Among 15 crystals of space group R-3m, a crystal is sought whose volume per atom equals 28.27 Å³ to within 0.70 Å³. Candidates are calculated one after the other with PBEsol in VASP.

The known mean atomic masses of the candidates are listed in the table below.

```
candidate,mean atomic mass (u)
LiMg2Au,63
CoNiSe2,69
Mg3InAg4,77
LiCu3O2,38
Cd2Pb3Te4Se,144
TiNiSi4,36
DyScTe2,116
CdPb3Te2S2,132
Li9PN2,10
Cu7Mo6,79
Sb2Se3,96
Hf3Mo2N5,80
Al2Co5,50
InCu3O2,56
Zr4C3,57
```

In earlier results for crystals of space group R-3m, the mean atomic mass and the volume per atom mostly rise together: a higher mean atomic mass goes with a larger volume per atom. This is used to select candidates.

A first calculation for Hf3Mo2N5 yields 10.74 Å³. Since the value is too low, a candidate with a higher mean atomic mass follows, namely CdPb3Te2S2 with 132 u. The calculation gives 27.82 Å³. This crystal is therefore the one sought, and the search ends.